Finding the biaxial strain in the (001) plane that gives PbS (rock salt) a chosen minimum direct gap

At what biaxial strain in the (001) plane does the minimum direct gap of PbS (rock salt) come to 0.91 eV, give or take 0.01 eV? This search answers the question with HSE06@PBE calculations run in GPAW. The atomic positions and cell shapes had already been relaxed with r2SCAN, not with the method used for these calculations. Runs are available at 0, +1, +2 and +3 % and at no other settings.

A first calculation at 0 % returns 0.79 eV. With the starting setting at the edge of what is available and its result below the target, the search can only proceed in one direction. It moves to +1 %, where the calculation returns 0.85 eV. A straight line through the last two runs reaches the target at about +2.0 %. The nearest available setting is +2 %, which gives 0.91 eV. With this result inside the tolerance, we stop after three runs.